Which of 15 crystals that contain indium has a band gap of 2.244 eV, within 0.090 eV? The band gap is calculated for one candidate at a time with HSE06 in VASP 6.6.1. Prior to these calculations, all structures were relaxed using PBE. Known values of mean atomic mass for the candidates are listed in the following table.

```
candidate     structure  mean atomic mass (u)
Sc10GaInN12        C2/m                 33.42
GaInCu2O4         P-3m1                 46.95
ScGaIn2O6         P-6m2                 44.03
Sc2InN3            Immm                 41.13
Ga2InN3          P6_3mc                 49.38
GaInN2           Pmn2_1                 53.14
InBr          CsCl type                 97.36
YAlIn2N4           Cmmm                 50.19
AlInP2              R3m                 50.94
InCuSe2          Pmn2_1                 84.08
Al3InAsP3          Pmm2                 45.45
In4Sb3As          P-4m2                112.44
YAlGa3In3N8          Pm                 48.85
In2CuAgSe2S2         C2                 77.89
Sc2GaInN4          Cmmm                 41.31
```

Among crystals that contain indium, a higher mean atomic mass has in earlier results mostly gone together with a smaller band gap. The search makes use of this tendency.

1. Calculation begins with In2CuAgSe2S2, which gives 0.907 eV.
2. The result is too low, so a crystal with a lower mean atomic mass is taken next: Sc2InN3, with a mean atomic mass of 41.13 u. It gives 2.261 eV.

This candidate satisfies the target within the tolerance, which completes the search after two runs.